I wanted to find the share of Tc replaced by Co at which the density of Tc (hcp) reaches 9.9 g/cm³, within 0.1 g/cm³, using PBE calculations in VASP. Calculations can be carried out at 0, 25, 50, 75 and 100 % and at no other setting.

The first run, at 0 %, gave 11.3 g/cm³.
I started at the end of the available range and got a value that was too high. That leaves only the settings on one side, and I continued with 25 %, which gave 10.9 g/cm³.
That moved toward the target but fell short. Going further, to 50 %, gave 10.5 g/cm³.
The last step went the right way but not far enough, so I ran 75 % next. It gave 9.9 g/cm³.
The result lies within the tolerance of the target, so no further runs are needed.